We search for the pressure that brings the minimum direct gap of GeBr4 (P2_1/c) to 2.707 eV. The tolerance is 0.010 eV. All runs use LDA in GPAW. Before these calculations, the structures had been relaxed with r2SCAN+D3(BJ). Calculations can be done for 0, 1, 2 and 3 GPa and for no other setting.

The search begins with a run at 0 GPa, which gives 2.807 eV. The first run sat at the edge of the available settings. Its value came out too high. All remaining candidates lie on one side, and 1 GPa is next. It yields 2.711 eV. This result meets the target. The search stops after two runs.